## Finding the strain along [100] under uniaxial stress that gives ZrSi2N4 (Pm) a prescribed density

At what strain along [100] under uniaxial stress does the density of ZrSi2N4 (Pm) come to 3.900 g/cm³? A result within 0.004 g/cm³ is accepted, and each run is made with PBE in the unnamed code. It is assumed that runs are possible at -2, -1, 0, +1 and +2 % and at no other settings.

The search is begun at 0 %, where 3.881 g/cm³ is found.

It is known that stretching a crystal usually lowers its density. With the current value too low, the setting is therefore moved to −1 %, and 3.903 g/cm³ is obtained. The result agrees with the target within the tolerance, so the search is stopped after two runs.